A crystal with a density of 7.60 g/cm³ (tolerance 0.10 g/cm³) is sought among 12 crystals with the cubic perovskite structure that contain oxygen. Each candidate is calculated in turn, using SevenNet-l3i5+D3(BJ) in SevenNet.

The mean atomic mass, already known, is listed for each candidate:

| candidate | mean atomic mass (u) |
|---|---|
| CaTiO3 | 27.19 |
| PbTiO3 | 60.61 |
| BaTiO3 | 46.64 |
| SrTiO3 | 36.70 |
| SrZrO3 | 45.37 |
| CaZrO3 | 35.86 |
| CaSnO3 | 41.36 |
| BaZrO3 | 55.31 |
| SrHfO3 | 62.82 |
| ScBiO3 | 60.39 |
| LaAlO3 | 42.78 |
| MgTiO3 | 24.03 |

For crystals with the cubic perovskite structure that contain oxygen, a higher mean atomic mass has mostly been found together with a higher density in earlier results. The next candidate was selected on this basis. First run, SrTiO3: density 5.07 g/cm³. The value falls short of the target. A higher mean atomic mass is chosen, that of ScBiO3 (60.39 u), giving 7.58 g/cm³. This matches the target within the tolerance, and the search ends with this crystal.